This memo records a search among 15 crystals that contain mercury for a longitudinal speed of sound of 4.7 km/s within 0.1 km/s, calculating one candidate at a time with PET-OMat-S in UPET. Candidate volumes per atom from earlier calculations are tabulated below.

```
candidate	volume per atom (Å³)
CdHg5Se6 (Pm)	30.7
Ac2ZnHg (Heusler)	31.7
BeHg2S3 (Imm2)	21.9
CdHgTeS (P3m1)	31.6
ZnHg2Te3 (Imm2)	34.3
ErYCdHg (F-43m)	25.7
Zn7Hg2Te6S3 (Cm)	27.8
Hg4SeS3 (Pmm2)	27.9
ZnCdHgSe3 (C222)	28.0
ZnHgTeSe (P3m1)	30.1
MgCdHg3S5 (Imm2)	26.0
Zn5HgS6 (P3m1)	21.2
CdCo6Hg2Si3 (Cmmm)	13.0
Y4InAgHg2 (R-3m)	25.7
Zn2HgTe2S (P3m1)	28.6
```

Guide for crystals that contain mercury: a larger volume per atom mostly means a lower longitudinal speed of sound, according to earlier results. The first candidate is BeHg2S3, with a longitudinal speed of sound of 3.8 km/s. To raise the value, a crystal with a smaller volume per atom is taken: CdCo6Hg2Si3, at 13.0 Å³. Its result is 4.9 km/s. To bring the value down, a crystal with a larger volume per atom is taken: Zn5HgS6, at 21.2 Å³. Its result is 4.7 km/s. This crystal meets the target of 4.7 km/s within tolerance. The search ends after three runs.